Among 12 crystals with the rock-salt structure, we seek one with a density of 10.265 g/cm³, allowing a deviation of 0.200 g/cm³. Each candidate is calculated separately with PET-OMat-S, using UPET 0.3.1. Before any calculation of the target property, the mean atomic mass of every candidate was already available, as listed below.

```
candidate,mean atomic mass (u)
ScSb,83.4
CoP,45.0
AsTe,101.3
PbBi,208.1
CoO,37.5
TaSi,104.5
SnP,74.8
ScTe,86.3
AlAs,51.0
EuS,92.0
GeS,52.3
PtH,98.0
```

Among crystals with the rock-salt structure, earlier results indicate that a higher mean atomic mass mostly goes with a higher density, so the search was steered by the mean atomic mass of each candidate. A first calculation, for ScSb, returns 5.410 g/cm³. Since the value lies below the target, the search moves to a higher mean atomic mass and takes TaSi (104.5 u), which yields 10.140 g/cm³. That result matches the target of 10.265 g/cm³, so this crystal is the one that was sought.